Which of 12 crystals that contain carbon has a band gap of 9.76 eV within 0.20 eV is determined by PBE0@PBE calculations in GPAW, one candidate at a time. The calculations use structures relaxed with PBEsol.

The candidates, with their known mean atomic mass:

| candidate | structure | mean atomic mass (u) |
|---|---|---|
| SnC | zinc blende | 65.4 |
| Ge2CO6 | C222 | 28.1 |
| Sn5PbC6 | P3m1 | 72.7 |
| CaCN2 | R-3m | 20.0 |
| Si5SnC6 | P31m | 27.6 |
| ZrSi4C5 | P3m1 | 26.4 |
| Si2CSO | Cc | 23.2 |
| Si3SnC4 | P-43m | 31.4 |
| Sn2CO6 | C2 | 38.4 |
| Si2SnC3 | I-4m2 | 35.2 |
| Mg3TeC | Pm-3m | 42.5 |
| CO2 | P4_32_12 | 14.7 |

In crystals that contain carbon, earlier results link a higher mean atomic mass mostly to a smaller band gap. This trend guides which candidate comes next.

First, ZrSi4C5 is calculated: 2.16 eV. To raise the result, CO2 is chosen for its lower mean atomic mass of 14.7 u. It gives 9.85 eV. The target of 9.76 eV is met by CO2, at 9.85 eV, after two runs.